What biaxial strain in its plane gives WS2 (single layer) an electron affinity of 4.56 eV, within 0.03 eV? r2SCAN calculations in GPAW provide the answer. The choice is limited to 0, +1, +2 and +3 %, since runs are possible only there.

At 0 %, the first run gives 4.03 eV. Too low at the end of the range: the first run leaves only one side to search. Running +1 % next gives 4.21 eV. The last two runs, joined by a straight line, point to about +2.9 %. At +3 %, the nearest available setting, the value is 4.55 eV. That is close enough to 4.56 eV. The search needed three runs in all.